## Debye temperature across crystals that contain cadmium: finding a suitable candidate

Target: a Debye temperature of 235.5 K, within 6.0 K. Candidates: 14 crystals that contain cadmium. Method: PBEsol in VASP, one crystal per run. The table below gives the known mean atomic mass of each candidate.

| candidate | mean atomic mass (u) |
|---|---|
| GaInCdTe4 (P222) | 115.3 |
| Zn3CdO4 (R3m) | 46.6 |
| CdO (wurtzite) | 64.2 |
| CsCdSb (P4/nmm) | 122.4 |
| CdCN2 (I-42d) | 38.1 |
| Cd3HgSe3S (R3m) | 100.8 |
| CdZnS2 (P3m1) | 60.5 |
| ZnCd3Te3S (Amm2) | 102.2 |
| MgCdSnS3 (P3m1) | 58.6 |
| In2CdSnAs4 (I-42m) | 95.1 |
| Zn4CdSe3S2 (I-4m2) | 67.5 |
| ZnCd2S3 (P3m1) | 64.4 |
| Al2GaCd3As3Se3 (Cm) | 76.9 |
| BeCd5Te4Se2 (P3m1) | 103.3 |

Among crystals that contain cadmium, a higher mean atomic mass has mostly gone with a lower Debye temperature in earlier results, and this guides which candidate to try next.

The calculation for CsCdSb, our first candidate, returns 135.8 K. To bring the value up toward the target, we try a lower mean atomic mass. Zn4CdSe3S2, at 67.5 u, gives 272.8 K. According to a straight line through the two most recent results, the target corresponds to a mean atomic mass of about 82.4 u. The candidate closest to this value is Al2GaCd3As3Se3, with 76.9 u, and it produces 259.4 K. A straight line through the last two results suggests a mean atomic mass near 93.7 u. In2CdSnAs4, at 95.1 u, is the nearest remaining candidate and yields 231.6 K. This is close enough to the target, and the search among the candidates ends here after four runs.